# Share of Sc replaced by Zr needed for a given mean nearest-neighbour distance in Sc4GaIn (P-6m2)

This search looks for the share of Sc replaced by Zr at which the mean nearest-neighbour distance of Sc4GaIn (P-6m2) comes to 2.9034 Å, to within 0.0010 Å. PBE calculations, run in VASP 6.6.1. The grid of settings is fixed at 0, 25, 50, 75 and 100 %, so every run has to use one of these.

The starting run, at 50 %, yields 2.9054 Å.

Above target. One run does not show which way to go, so 25 % is tried next: 2.9069 Å.

The last two runs put the target at about 83 % on a straight line. The closest setting, 75 %, gives 2.8999 Å.

The search ends without a match. The target of 2.9034 Å falls between the results for 50 % and 75 %, two neighbouring settings, and both miss the tolerance. 50 % comes closest, with 2.9054 Å. Linear interpolation puts the target near 59 %.

The table gives all runs described here, in chronological order.

\begin{tabular}{lr}
\hline
share replaced (\%) & mean nearest-neighbour distance (Å) \\
\hline
50 & 2.9054 \\
25 & 2.9069 \\
75 & 2.8999 \\
\hline
\end{tabular}